Matching a set Debye temperature within a group of crystals of two elements

Calculations with rev-vdW-DF2 in CP2K search 10 crystals of two elements for a Debye temperature of 601 K, within 40 K. One candidate is calculated at a time. The following table shows the volume per atom for each candidate, taken from earlier calculations.

| candidate | structure | volume per atom (Å³) |
|---|---|---|
| CsSr4 | R-3m | 60.217 |
| SnC3 | P-4m2 | 10.507 |
| RuBi2 | Pnnm | 25.245 |
| GeC3 | P-4m2 | 8.749 |
| GaAs | zinc blende | 23.815 |
| KF | rock salt | 19.049 |
| PtSi2 | Pnnm | 16.244 |
| AgCl | zinc blende | 26.998 |
| BaSe3 | P4/mbm | 27.781 |
| SiC3 | P-4m2 | 8.058 |

In crystals of two elements, the volume per atom and the Debye temperature mostly move in opposite directions, as earlier results show. Those with a larger volume per atom thus tend to have a lower Debye temperature. This guided the search.

1. First, KF is tried. It gives a Debye temperature of 338 K.
2. This lies below the target. A smaller volume per atom is needed. SnC3 has 10.507 Å³ and gives 616 K.

This is the crystal that was looked for. No further crystals were checked.